# Setting the strain normal to the plane of Rb6Br5Cl (C2/m) by adjusting the biaxial strain in the (100) plane

Problem: at which biaxial strain in the (100) plane does the strain normal to the plane of Rb6Br5Cl (C2/m) reach 0.616 %, within 0.060 %? I answer this with r2SCAN calculations in VASP. For the calculations, I am limited to -1, -0.5, +0.5 and +1 %.

I start at -0.5 %, which gives 0.317 %. With the value too low, I use the fact that a crystal that is stretched in a plane usually gets thinner across it and pick -1 % next. This gives 0.638 %. This is within the tolerance, so the search ends here after two runs. I estimate by interpolation between the runs that exactly 0.616 % corresponds to about -0.966 %.